The task is to find the biaxial strain in the (11-20) plane at which K3I2Cl (P-3m1) has a mean nearest-neighbour distance of 3.2511 Å, to within 0.0050 Å. Calculations with PBEsol, performed in the unnamed code, provide the answer. Each run must use one of the following settings: -2.4, -1.2, 0, +1.2 and +2.4 %.

Starting at +1.2 %, the value comes out as 3.3386 Å. The value obtained so far is too high. Since stretching a crystal usually moves its atoms apart, the next run uses 0 %, which gives 3.3366 Å. The value moved toward the target without reaching it. Continuing in the same direction, −2.4 % gives 3.2503 Å. This agrees with the target of 3.2511 Å within the tolerance, which concludes the search after three runs. Exactly 3.2511 Å would be expected at about −2.38 %, by interpolation between the runs.

For reference, the following table summarises every run in the sequence in which it was performed.

| strain (%) | mean nearest-neighbour distance (Å) |
|---|---|
| 1.2 | 3.3386 |
| 0 | 3.3366 |
| −2.4 | 3.2503 |